For Al2InSbAs2 (Imm2), which strain along [001] under uniaxial stress gives a volume per atom of 26.315 Å³, within 0.020 Å³? I find out by running PBEsol calculations in VASP 6.6.1. Runs are available at -3, -2, -1 and 0 % and at no other setting.

The first calculation is at 0 %. It gives 26.536 Å³. The value so far is too high. Since stretching a crystal usually gives it more volume, I know which side to search on, and I try −1 % next. It gives 26.446 Å³.

I fit a straight line to the last two runs and read off about −2.5 %. The run at −2 %, the nearest available setting, gives 26.363 Å³. According to a linear estimate from the last two runs, about −2.6 % should hit the target. The nearest available choice is −3 %. It yields 26.280 Å³. I have to stop without a setting that fits. −3 % and −2 % sit next to each other and bracket 26.315 Å³, but each result is outside the tolerance. Of the two, −3 % comes closest at 26.280 Å³. On a straight line between them, the target would be met at about −2.6 %.

The table below lists all the runs I have just described, in the order in which I made them.

```
strain (%)	volume per atom (Å³)
0	26.536
-1	26.446
-2	26.363
-3	26.280
```